## Candidates among crystals that contain copper with a prescribed band gap

Sought: a crystal among 15 crystals that contain copper whose band gap is 0.88 eV, within 0.10 eV. The band gap is obtained with SCAN+rVV10 in VASP, for one candidate at a time.

Earlier calculations provide the mean nearest-neighbour distance of every candidate. The values are shown below.

```
candidate     structure  mean nearest-neighbour distance (Å)
Li2CuPS4            I-4                               2.1727
CuAu2PS4            I-4                               2.2005
Cu2Si             P-62m                               2.4461
Na2CuPS4            I-4                               2.2841
YCuO2              R-3m                               1.9257
Al3CuAs2S2        P-4m2                               2.3492
Al3CuAs2Te2       P-4m2                               2.4904
HfCuN2             P3m1                               2.0014
Cu5Ag            P4/mmm                               2.5096
GaCuTeS              Cc                               2.3537
LaCuO2             R-3m                               1.9553
CuO            P4_2/mmc                               1.9288
MnCu3        Cu3Au type                               2.5839
GaCuS2            I-42d                               2.2802
CuPt3            P4/mmm                               2.6422
```

A trend known from earlier results for crystals that contain copper was used: a larger mean nearest-neighbour distance mostly goes with a smaller band gap.

1. First, LaCuO2 is calculated, giving a band gap of 2.81 eV.
2. Since the value is too high, a candidate with a larger mean nearest-neighbour distance is chosen. GaCuTeS (2.3537 Å) gives 0.84 eV.

The target 0.88 eV is thereby met, so this crystal was taken as the one looked for.